**Screening crystals with the cubic perovskite structure that contain bromine for a target elastic constant C44**

Here we search 8 crystals with the cubic perovskite structure that contain bromine for an elastic constant C44 of 7.80 GPa, allowing 0.30 GPa either way. Every calculation is a PBEsol run in VASP 6.6.1, made for one candidate before moving on.

From earlier calculations, the formation energy of each candidate is already known, as listed below.

```
candidate  formation energy (eV/atom)
CsHgBr3                         −1.14
CsGeBr3                         −1.26
RbCdBr3                         −1.32
KPbBr3                          −1.28
CsCdBr3                         −1.37
CsScBr3                         −1.77
RbPbBr3                         −1.34
TlPbBr3                         −0.85
```

Earlier results for crystals with the cubic perovskite structure that contain bromine show that those with a higher formation energy mostly have a lower elastic constant C44. We use this to guide the choice.

We begin with CsGeBr3, and its elastic constant C44 is found to be 10.65 GPa. The result is above the target. The next candidate should have a higher formation energy, and CsHgBr3, at −1.14 eV/atom, gives 7.90 GPa. This is the crystal we were looking for, so the search ends here.